We ask at which pressure the lattice parameter a of Ge3SnTe2S2 (P4/mmm) reaches 4.0555 Å, within 0.0020 Å. PET-OMAD-S calculations in UPET 0.3.1 answer this. Calculations are available only at 0, 0.5, 1, 1.5 and 2 GPa.

The search begins at 0 GPa, with a result of 4.0992 Å.

The current result is too high. It is known that pressure usually shortens the lattice parameters. The search therefore moves to 0.5 GPa, which gives 4.0881 Å.

The last two runs suggest, by a straight line, about 1.97 GPa. The closest setting we can use is 2 GPa. It yields 4.0568 Å.

The tolerance is met, and the search ends here.

Below, the runs appear in the order in which they were carried out.

\begin{tabular}{lr}
\hline
pressure (GPa) & a (Å) \\
\hline
0 & 4.0992 \\
0.5 & 4.0881 \\
2 & 4.0568 \\
\hline
\end{tabular}